## Finding the biaxial strain in the (001) plane that gives InP (zinc blende) the wanted mean nearest-neighbour distance

The mean nearest-neighbour distance of InP (zinc blende) should come to 2.5344 Å, within 0.0006 Å. I searched for the biaxial strain in the (001) plane that does this, using PBEsol in VASP. The calculations can only be done at -1.5, -1, -0.5 and 0 %, so those are the values to pick from.

At 0 %, the result was 2.5457 Å.

The value is too high. From physics, stretching a crystal usually moves its atoms apart. So the next run uses -0.5 %. The result is 2.5419 Å.

From the last two runs, a linear estimate gives roughly -1.49 %. So I ran -1.5 %, the nearest setting. That gave 2.5345 Å.

So -1.5 % does it, with 2.5345 Å. In total I needed three runs.